Finding a crystal with a given minimum direct gap among crystals of space group R3m

We want to find, among 8 crystals of space group R3m, one with a minimum direct gap of 2.343 eV, give or take 0.090 eV. Candidates are calculated one after another with PW91 in GPAW. The crystal structures were relaxed beforehand with PBE. Below, each candidate is listed with its known mean atomic mass.

```
candidate  mean atomic mass (u)
ZrTiSn2O6                 47.25
SnPbTeS                  121.39
InAlSb2                   96.33
SiGeSn2O8                 38.84
GaAlSb2                   85.06
MgHgS2                    72.25
Zr2SiGeO8                 34.26
Zn2TeSe                   84.33
```

Earlier results for crystals of space group R3m show that those with a higher mean atomic mass mostly have a smaller minimum direct gap, which guides the choice.

The search begins with SnPbTeS, giving 0.265 eV.

Too low, then, so we look for a lower mean atomic mass and pick Zn2TeSe (84.33 u). The result is 0.456 eV.

This is below the target, so we move to a crystal with a lower mean atomic mass, namely ZrTiSn2O6 (47.25 u), which gives 2.300 eV.

That makes this the crystal we were after, and the search is complete.